**Finding the biaxial strain in the (0001) plane at which NbMo2 (CdI2 type) reaches a target minimum optical phonon frequency**

Here is how I found the biaxial strain in the (0001) plane at which NbMo2 (CdI2 type) has a minimum optical phonon frequency of 204 cm⁻¹, to within 1 cm⁻¹. All runs were done with PBEsol in VASP. The settings open to us are 0, +1.2, +2.4 and +3.6 %, and no other values can be run.

The first setting was +3.6 %, with a result of 177 cm⁻¹. Since the starting run sat at the extreme end of the range and its result was already too low, the search could only move the other way. I tried +1.2 % next and got 195 cm⁻¹. A straight line through the last two runs reaches the target at about 0.0 %, and the nearest setting available is 0 %, which gave 204 cm⁻¹. Since this lies within the tolerance, the search was complete after three runs.